### Selecting one of the crystals of two elements by its estimated Vickers hardness

The estimated Vickers hardness of 13 crystals of two elements is not yet known. One with 25.80 GPa, within 0.80 GPa, is wanted. They are calculated one at a time with LDA in CP2K 2026.2. For each candidate, the volume per atom is already known from earlier calculations. The values follow.

```
candidate    structure  volume per atom (Å³)
AlP        zinc blende                20.001
Si5Sn3           P-4m2                24.154
GeC           wurtzite                11.430
SiSn             P-6m2                25.797
Si3Ge            P-4m2                20.062
SiC           wurtzite                10.084
GeC        zinc blende                11.435
Ge3C              P3m1                16.245
Ge7Sn            P-43m                23.187
Si3Ge             P3m1                20.049
GeSn       zinc blende                27.255
SiGe             P-6m2                20.582
Ge7C            Pmn2_1                18.916
```

Among crystals of two elements, those with a larger volume per atom mostly have a lower estimated Vickers hardness. Earlier results show this. The search uses it.

The first candidate is Ge7Sn. Its estimated Vickers hardness comes out at 7.20 GPa. That is too low. The next candidate has a smaller volume per atom. It is GeC (wurtzite), at 11.430 Å³, and it gives 25.82 GPa. Its value meets the target of 25.80 GPa. This is the crystal that was looked for.